Search over biaxial strain in its plane for a chosen mean nearest-neighbour distance of CdPb3O4 (single layer)

At which biaxial strain in its plane does the mean nearest-neighbour distance of CdPb3O4 (single layer) come to 2.255 Å, within 0.001 Å? This was answered with LDA calculations in GPAW 26.7.0. Runs were possible only at 0, +0.8, +1.6 and +2.4 %.

At 0 %, the first run gave 2.250 Å. The value so far was too low. Since stretching a crystal usually moves its atoms apart, the next run used +0.8 %, which gave 2.257 Å. The target, 2.255 Å, was bracketed by 0 % and +0.8 % but not reached within the tolerance by either. Of the two, +0.8 % was closer and gave 2.257 Å. On a straight line between the results, the target fell at about +0.57 %.